**Strain along [001] under uniaxial stress required for a given mean nearest-neighbour distance of InPtSn (half-Heusler)**

The target is a mean nearest-neighbour distance of 2.788 Å for InPtSn (half-Heusler), to within 0.001 Å. The setting varied is strain along [001] under uniaxial stress, and each run uses PET-MAD-S 1.6 in UPET. Runs exist for 0, +1.2, +2.4 and +3.6 % only.

The first run, at 0 %, gives 2.780 Å. It is known that stretching a crystal usually moves its atoms apart. With the current value too low, the next run uses +1.2 % and yields 2.784 Å. On a straight line through the previous two results the target falls at about +2.4 %. Running at +2.4 %, the nearest setting, gives 2.787 Å. That result meets the target of 2.788 Å within the tolerance, so no further runs are needed.